# Tuning the minimum direct gap of FeC5O5 (C2/c) through the pressure

This search seeks the pressure for which the minimum direct gap of FeC5O5 (C2/c) equals 3.36 eV within 0.01 eV. All runs are LDA calculations in GPAW 26.7.0 with local orbitals. Before these calculations, the structures were relaxed with r2SCAN+D3(BJ). Only the settings 0, 1.5, 3 and 6 GPa are available for calculation.

A first calculation at 3 GPa gives 3.43 eV. The value lies too high. To find which way to go, the next run is at 6 GPa, and it gives 3.36 eV. This is within the tolerance. The search is complete.